Question for this entry: which of the 10 crystals of three elements reaches a maximum zone-centre phonon frequency without LO shift of 167.2 cm⁻¹ (within 10.0 cm⁻¹)? Each candidate gets its own PET-MAD-S 1.6 calculation in UPET.

The volume per atom for every candidate is known from previous runs. Here they are:

```
candidate,volume per atom (Å³)
Au2SnS3 (Imm2),23.692
Al7CCl12 (R-3),21.339
TaCu2W (Heusler),14.123
Sc3AlC (Pm-3m),18.218
Li2TiF6 (P4_2/mnm),10.523
MgCuAg (Imma),16.545
CdPb5Te6 (C2/m),33.889
NaSbF4 (R-3m),14.132
Cd2TeSe (P3m1),32.041
ZnPbP2 (P-4m2),24.025
```

From what I have seen before for crystals of three elements, the maximum zone-centre phonon frequency without LO shift tends to fall as the volume per atom rises. I pick candidates on that basis.

Starting with Sc3AlC, I get a maximum zone-centre phonon frequency without LO shift of 494.2 cm⁻¹.

The result is above the target, so I picked Cd2TeSe, with a larger volume per atom of 32.041 Å³. Result: 169.4 cm⁻¹.

This is within tolerance, so the search ends here after two runs.